We looked for a crystal among 9 crystals that contain oxygen whose density is 2.8 g/cm³, within 0.2 g/cm³, calculating one candidate at a time using PBE in Quantum ESPRESSO. We already know the mean atomic mass for all candidates, as shown below.

| candidate | mean atomic mass (u) |
|---|---|
| Na3LiC2O6 (Cm) | 16.33 |
| CaLi2MgP2O8 (P-3) | 19.16 |
| HgSb2O6 (P-31m) | 60.01 |
| Li2HfMoO6 (C2) | 38.43 |
| InFeO3 (cubic perovskite) | 43.73 |
| BaSrZr2O6 (Fm-3m) | 50.34 |
| GaPO4 (I-4) | 27.45 |
| RbLiTa2O6 (R32) | 55.03 |
| TaAuPb2O6 (Fm-3m) | 88.83 |

Within crystals that contain oxygen, the mean atomic mass and the density have mostly risen together in earlier results: a higher mean atomic mass, a higher density. That helps decide where to look.

The search begins with InFeO3, which gives 6.7 g/cm³. The result lies above the target. We therefore moved to a lower mean atomic mass and tried Na3LiC2O6 (16.33 u), which gives 2.2 g/cm³. The last two results, joined by a straight line, suggest a mean atomic mass of about 19.98 u. The nearest candidate still available is CaLi2MgP2O8 at 19.16 u. It gives 3.0 g/cm³. So this is the crystal we were after, and no further candidates need checking.